Calculations with PET-OMat-S in UPET are used to find the biaxial strain in the (001) plane at which the mean nearest-neighbour distance of Ti7C3N4 (I4mm) is 2.125 Å, within 0.001 Å. The set of settings at which runs are possible is limited to 0, +1, +2 and +3 %.

The first run, at +1 %, gives 2.118 Å. As the result is too low and its dependence on the setting is not yet known, a second run follows at +3 %, which yields 2.099 Å.

The straight line through the two most recent results meets the target at roughly +0.3 %. At 0 %, the nearest setting that can be used, the calculation gives 2.125 Å. The target, 2.125 Å, is thus reached within the tolerance after three runs.

The following table collects all runs described above, in chronological order.

| strain (%) | mean nearest-neighbour distance (Å) |
|---|---|
| 1 | 2.118 |
| 3 | 2.099 |
| 0 | 2.125 |